The question here is which thickness of a film with (010) faces gives Ca2ZrSnS6 (P2_1/c) an ionisation energy of 5.780 eV, within 0.040 eV, and we settled it with PBEsol calculations in SIESTA. Calculations are available only at 3.5, 7, 10.5 and 14 Å, so the answer is limited to these settings.

A first calculation at 10.5 Å yields 6.009 eV.

This is too high, and since one run does not show which way to go, we made a second run at 14 Å, which gives 6.043 eV.

Moving the wrong way, the result called for a run on the other side, at 7 Å, which yields 5.786 eV.

The target, 5.780 eV, is thus reached within the tolerance after three runs, and the search ends.